To find a crystal among 14 films that contain zinc whose ionisation energy is 6.36 eV, within 0.05 eV, we run r2SCAN calculations in VASP for one candidate at a time. The table below lists the band gap of each candidate, taken from earlier calculations.

```
candidate          crystal structure    film  band gap (eV)
ZnCd2TeSe2(11-20)               P3m1   6.6 Å           1.91
MgZn3CdSe5(100)                 Imm2   8.2 Å           2.25
ZnGa2S4(101)                   I-42m   9.3 Å           2.54
ZnSi2SnO6(001)                  C2/c   5.1 Å           4.49
CaZnO2(11-20)                   R-3m   4.8 Å           1.38
ZnCd2Te3(100)                   Imm2   4.5 Å           2.49
ZnCd2S3(100)                      C2  12.0 Å           2.16
ZnHgSe2(11-20)                  P3m1   8.3 Å           1.56
ZnPbO2(010)                   P2_1/m   5.5 Å           2.88
MgZn4S5(100)                    Imm2   7.6 Å           3.21
ZnO(10-10)                  wurtzite   5.7 Å           1.66
Zn3SeS2(010)                    Imm2  17.3 Å           2.46
ZnS(110)                 zinc blende   7.6 Å           3.02
Zn5TeSeS3(010)                  Imm2   7.9 Å           1.95
```

The choice is guided by a trend seen in earlier results for films that contain zinc: a larger band gap mostly comes with a higher ionisation energy.

1. Starting with ZnO(10-10), we obtain 5.95 eV.
2. Since the result is too low, we move to ZnCd2S3(100), whose band gap of 2.16 eV is larger. Its result is 6.28 eV.
3. A straight line through the last two results puts the target at a band gap of about 2.28 eV. Of the remaining candidates, MgZn3CdSe5(100) comes nearest with 2.25 eV, and it gives 5.99 eV.
4. Against expectation, MgZn3CdSe5(100) moved away from the target, a reminder that the band gap is only a rough guide. Since the result is too low, we move to ZnCd2Te3(100), whose band gap of 2.49 eV is larger. Its result is 5.62 eV.
5. Contrary to the rule of thumb, ZnCd2Te3(100) takes us further from the target. The band gap alone does not decide the outcome. Being below the target, this points to a larger band gap, so we try MgZn4S5(100) at 3.21 eV. It yields 6.39 eV.

This crystal is the one we were looking for, found after five runs.